Which of 12 crystals of space group Pbcm has a band gap of 2.9 eV, within 0.2 eV? The band gap is calculated for one candidate at a time with PBEsol in VASP. Earlier calculations give the volume per atom of every candidate, as set out in the following table.

| candidate | volume per atom (Å³) |
|---|---|
| TlBiO3 | 17.1 |
| KSeCN | 22.1 |
| KAsO2 | 17.9 |
| RbCSN | 22.8 |
| AlAg | 16.2 |
| Mn4BC | 8.4 |
| KCNO | 16.0 |
| VAgSeO5 | 13.2 |
| CsCSN | 25.8 |
| NbTlO3 | 17.5 |
| NaHS | 16.4 |
| NaHO | 9.5 |

In earlier results for crystals of space group Pbcm, those with a larger volume per atom have mostly shown a larger band gap. The search makes use of this.

VAgSeO5 is taken first. Its band gap is 0.4 eV.

The value lies below the target, so KAsO2, whose volume per atom of 17.9 Å³ is larger, is calculated next, giving 3.7 eV.

The straight line through the two most recent results meets the target at a volume per atom of about 16.8 Å³. Nearest of the rest is TlBiO3, at 17.1 Å³, with a result of 0.0 eV.

The result falls short of the target. The next candidate is therefore NbTlO3, whose volume per atom is larger at 17.5 Å³, and it yields 2.9 eV.

As the value meets the target of 2.9 eV within the tolerance, the search ends with this crystal.